The goal is an effective electron mass of 0.261 mₑ, within 0.010 mₑ. There are 9 crystals that contain tellurium to choose from, and each is calculated with PBEsol in VASP only when needed. The table below lists the band gap of every candidate, taken from earlier calculations.

```
candidate	band gap (eV)
Mg2TeS (P4/mmm)	1.0
Pb6TeS5 (P3m1)	0.7
NaGaTeS (R3m)	0.9
Cd5HgTe6 (Cm)	0.4
Mg3Cd3Te4S2 (Pm)	0.8
Bi2TeO6 (Cmce)	1.3
Mg3CdTe4 (P-43m)	1.8
ZrRuTe (half-Heusler)	1.0
Cd5PbTeSeS4 (Cm)	1.2
```

In earlier results for crystals that contain tellurium, crystals with a larger band gap mostly show a larger effective electron mass. That is the rule used here to select candidates.

Starting with Cd5PbTeSeS4, the result is 0.337 mₑ.

Too high. A smaller band gap is needed, so Mg2TeS (1.0 eV) is next, giving 0.260 mₑ.

This crystal matches the target of 0.261 mₑ within the tolerance, so it is the one we were looking for.